**A search over the share of Sc replaced by Ga for a desired density in Sc2O3 (R-3c)**

Calculations with PBE in VASP are used to find the share of Sc replaced by Ga at which the density of Sc2O3 (R-3c) matches 4.939 g/cm³, with a tolerance of 0.100 g/cm³. Runs were possible at 0, 25, 50, 75 and 100 % only, and the discussion below is confined to these settings.

The first calculation, at 0 %, gives 3.830 g/cm³.

The value obtained at the extreme setting used first is too low. This leaves only the settings on one side to be examined, beginning with 25 %, for which the calculation gives 4.343 g/cm³.

Linear estimation from the two latest runs suggests a setting of about 54 %. The nearest available choice, 50 %, is calculated next and yields 4.902 g/cm³.

This lies within the tolerance, and the search therefore ends after three runs.